The aim is to find which of 10 crystals of space group C2/m has a heat capacity at 300 K of 24.0 J/(K·mol of atoms), to within 0.2 J/(K·mol of atoms). The heat capacity at 300 K is calculated with PBEsol in VASP, one candidate at a time.

For each candidate, the volume per atom is already known from previous calculations and is tabulated below.

```
candidate	volume per atom (Å³)
BaMg2SbAs	28.955
Na3LuY2S6	21.777
Sc2GaCu3O6	12.075
BaSr3Li4P4	22.355
Ga2O3	10.579
TlBiTeSe	31.017
Al2GaCu3O6	10.264
Mg3As2	21.018
TaSb2	22.146
In2Si2O7	12.054
```

Previous work on crystals of space group C2/m shows that a larger volume per atom usually goes with a higher heat capacity at 300 K. Within crystals of space group C2/m, this serves as a guide when choosing which candidate to calculate. For TlBiTeSe, the first candidate, the heat capacity at 300 K comes out at 25.4 J/(K·mol of atoms). The result is above the target, which points to a crystal with a smaller volume per atom. BaSr3Li4P4, whose volume per atom is 22.355 Å³, gives 22.7 J/(K·mol of atoms). Joining the last two results by a straight line gives a volume per atom of about 26.526 Å³ for the target. BaMg2SbAs, with 28.955 Å³, is the closest of those remaining and gives 24.1 J/(K·mol of atoms). This is the crystal sought, as its value is close enough to 24.0 J/(K·mol of atoms).